Tuning the volume per atom of SrHg (CsCl type) by share of Sr replaced by Ba

For SrHg (CsCl type), the share of Sr replaced by Ba that gives a volume per atom of 32.0 Å³, within 0.3 Å³, is sought with PBEsol calculations in VASP 6.6.1. Runs can be made at 0, 33.3, 66.7 and 100 % and at no other settings.

At 0 %, the result is 30.2 Å³. The first run sat at the edge of the settings and fell short. Only one side is left to try. 33.3 % comes next and yields 31.5 Å³. Right direction, too short a step. The next run, at 66.7 %, gives 32.8 Å³. Neither 33.3 % nor 66.7 % gives a result within tolerance of the target, 32.0 Å³, although the target lies between their results. The nearer one is 33.3 % (31.5 Å³). By a straight line between the two, the target would be reached at about 46 %.